### Which thickness of a film with (101) faces brings In2Ag (I4/mcm) to the wanted mean nearest-neighbour distance

To find the thickness of a film with (101) faces at which the mean nearest-neighbour distance of In2Ag (I4/mcm) comes to 2.8451 Å (within 0.0010 Å), I did a series of PET-MAD-S 1.6 calculations with UPET. For the setting itself, the options are limited to 4.3, 6.5, 8.7 and 10.8 Å.

I started at 10.8 Å, which gave 2.8751 Å.
After the first result came back too high at an end of the range, the search could only go one way. 8.7 Å was next in line and returned 2.8671 Å.
The step was in the right direction but too short, so the next run was at 4.3 Å, giving 2.8453 Å.
Since that falls inside the tolerance, no further runs were needed. In total it took three runs.